### Finding a crystal of a chosen effective electron mass among crystals that contain thallium

Sought: which of 16 crystals that contain thallium has an effective electron mass of 0.44 mₑ, within 0.02 mₑ. The effective electron mass is calculated with r2SCAN in GPAW 26.7.0, one candidate at a time. Values of minimum direct gap from earlier calculations are given for each candidate in the table below.

```
candidate           minimum direct gap (eV)
TlCl (zinc blende)                     3.55
Tl6SiGeF14 (Cmmm)                      3.86
Tl3AsSe2S (Cm)                         0.94
ScTlF4 (P4/mmm)                        4.94
TlPbI3 (Pnma)                          2.82
TaTl3O4 (I-43m)                        3.09
Na3TlF6 (Fm-3m)                        4.20
NaTl2RhF6 (Fm-3m)                      2.31
TlAg3Se2 (C2/m)                        0.73
AlTlCdTe4 (I-4)                        0.91
AlTlTe2 (I4/mcm)                       0.92
InTlS2 (R-3m)                          1.59
CsTlF3 (Fm-3m)                         3.09
SrTl2PbI6 (C2/m)                       2.86
Tl2SnAs2S6 (P-3)                       1.36
TlCl (rock salt)                       2.63
```

Previous results for crystals that contain thallium indicate that a larger minimum direct gap mostly comes with a larger effective electron mass. Candidates were chosen with this in mind.

1. For TlCl (rock salt), taken first, the effective electron mass is 0.35 mₑ.
2. Too low. Next comes TaTl3O4, whose minimum direct gap is larger (3.09 eV). Result: 0.44 mₑ.

This crystal meets the target. The search was completed in two runs.